This section follows a search for the biaxial strain in the (0001) plane at which the volume per atom of CoNi4Si10 (R-3m) equals 12.767 Å³ within 0.040 Å³, using LDA in VASP. Runs exist for -2.4, -1.2, 0, +1.2 and +2.4 % and for no other settings, so the question has to be answered on this grid.

We start at +1.2 % and obtain 12.866 Å³. As stretching a crystal usually gives it more volume, and the present value is too high, the search moves towards −1.2 %. With this setting we obtain 12.453 Å³. The target thus lies between the results at −1.2 % and +1.2 %, so the next run is at 0 %, between the two. It gives 12.654 Å³. At this point the target of 12.767 Å³ is bracketed by the neighbouring settings 0 % and +1.2 %, yet both results still miss the tolerance. The closest result belongs to +1.2 %, namely 12.866 Å³. If we join the two results by a straight line, it crosses the target at about +0.6 %.